Finding the biaxial strain in the (0001) plane at which the volume per atom of SnSe2 (CdI2 type) is 25.486 Å³, within 0.040 Å³, took several MACE-MPA-0+D3(BJ) calculations in MACE 0.3.16, which I describe below. Bear in mind that the calculations can be set up at -1.5, -1, -0.5 and 0 % and at no other settings.

At 0 %, the first calculation came out at 25.765 Å³. The value so far was too high, and since stretching a crystal usually gives it more volume, the next setting had to lie on the side that corrects this. I chose -1 %, which gave 25.414 Å³.

With the target somewhere between the results at -1 % and 0 %, I chose -0.5 %, between the two, and obtained 25.591 Å³. No setting reached the target in the end. -1 % and -0.5 % are neighbours among the available settings, and 25.486 Å³ lies between their results, yet neither result falls within the tolerance. The closer of the two is -1 %, with 25.414 Å³, and a straight line between them reaches the target at about -0.80 %.